## Screening crystals of space group R3m that contain fluorine for a chosen band gap

Which of 9 crystals of space group R3m that contain fluorine has a band gap of 2.416 eV, within 0.200 eV? To answer this, the band gap was calculated one candidate at a time using HSE06@PBE in GPAW. Before these calculations, the structures of the crystals had been relaxed with a different method, PBE. The following table gives the mean atomic mass of each candidate, which was known before the search.

```
candidate	mean atomic mass (u)
SrHfO2F2	56.0
BaZrO2F2	49.8
Cs2GaTlI3F3	97.8
Ca2ClF3	28.8
Cs2GaTlBr3F3	83.7
BaHfO2F2	64.3
CsLaNF	76.2
CaHfO2F2	48.1
HfPbO2F2	75.9
```

Among crystals of space group R3m that contain fluorine, previous results suggest that when the mean atomic mass is higher, the band gap is mostly smaller, so this relation was used to select candidates.

Starting with BaZrO2F2, the band gap comes out as 6.102 eV.

Because the last result is too high, Cs2GaTlBr3F3 was taken next, as its mean atomic mass of 83.7 u is higher, and the calculation gives 2.296 eV.

This value is sufficiently close to the target, so this crystal is the one the search was aiming for.